### Tuning the mean nearest-neighbour distance of MgHgPb2As4 (I-4) by share of Pb replaced by Ge

Goal: find the share of Pb replaced by Ge at which the mean nearest-neighbour distance of MgHgPb2As4 (I-4) equals 2.4992 Å to within 0.0050 Å. Method: PBEsol calculations in VASP. Only the following settings can be used in a run: 0, 25, 50, 75 and 100 %.

Run 1 is at 0 % and gives 2.6465 Å. The result of the first run, made at the edge of the range of settings, was above the target. This leaves settings on one side only. Of these, 50 % is run next, with the result 2.5263 Å.

The direction was right, but the step was too small. A run at 75 %, further in the same direction, gives 2.5020 Å. No further runs are needed, because this value is within the tolerance. In total, the search took three runs.

Here are all the runs from the steps above, in the order in which they were made.

```
share replaced (%)  mean nearest-neighbour distance (Å)
0                                                2.6465
50                                               2.5263
75                                               2.5020
```